The target for Ta3Si4Ge2 (C222) is a lattice parameter c of 6.6891 Å, within 0.0020 Å. The setting to find is the share of Ta replaced by Ti, and optB88-vdW calculations in SIESTA are used for it. The available settings are 0, 33.3, 66.7 and 100 %, and no others.

At 33.3 %, the result is 6.7189 Å. That is too high. One run alone does not tell which way to go, so the next is at 100 %. It gives 6.7268 Å.

That step made things worse. Going the other way, to 0 %, gives 6.6905 Å. That is within the tolerance, so the search stops here.

For reference, the full set of runs in the order they were done:

```
share replaced (%)   c (Å)
33.3                6.7189
100                 6.7268
0                   6.6905
```